Picking a crystal with a given effective electron mass from crystals that contain potassium

Which of these 15 crystals that contain potassium reaches an effective electron mass of 0.35 mₑ (within 0.03 mₑ)? We check one candidate after another with PBE calculations in SIESTA 5.4.2. We start from the band gap of the candidates, which earlier calculations have already provided.

| candidate | band gap (eV) |
|---|---|
| KO (P-62m) | 2.072 |
| KSi3P3 (Pnma) | 0.998 |
| K2Be2AsP (P-6m2) | 0.855 |
| KYHf2O6 (Fm-3m) | 2.501 |
| K2Be2BiAs (P-6m2) | 0.342 |
| CsK3Cl4 (Pm-3m) | 4.651 |
| K2AuAs (Cmcm) | 1.064 |
| KLi2AuO2 (I4mm) | 2.598 |
| K4Si7Sn5P12 (Pm) | 1.183 |
| K3S2O (P3) | 1.368 |
| K4ZnAsP (R3m) | 0.840 |
| KAuO2 (P2_1/c) | 0.758 |
| KYSn2O6 (P4/mmm) | 0.658 |
| K2CuAs (Cmcm) | 1.123 |
| KYF4 (R-3m) | 7.114 |

To choose among the candidates, we lean on earlier results for crystals that contain potassium. In those, a larger band gap mostly came with a larger effective electron mass.

1. Our first calculation is for K4Si7Sn5P12. The result is 0.42 mₑ.
2. That is too high, so we pick a crystal with a smaller band gap next: KYSn2O6, whose band gap is 0.658 eV. It gives 0.17 mₑ.
3. A straight line through the last two results puts the target at a band gap of about 1.036 eV. Of the candidates left, K2AuAs comes nearest (1.064 eV), and it gives 0.33 mₑ.

This is close enough to the target of 0.35 mₑ, so the search ends with this crystal after three runs.